A sequence of runs with PBEsol in the unnamed code is carried out to identify the share of Co replaced by Ni at which the volume per atom of AlCo (CsCl type) equals 11.627 Å³ within 0.020 Å³. The settings considered here are restricted to 0, 25, 50, 75 and 100 %.

Starting at 25 %, the calculation gives 11.394 Å³. The value is too low. To determine which way the setting should be changed, a further run is performed at 0 %, which gives 11.243 Å³. From a straight line through the two most recent results, the target is expected at about 64 %. The run is made at 75 %, the nearest available setting, and gives 11.635 Å³. The result is therefore sufficiently close to the target of 11.627 Å³, and no further runs were needed.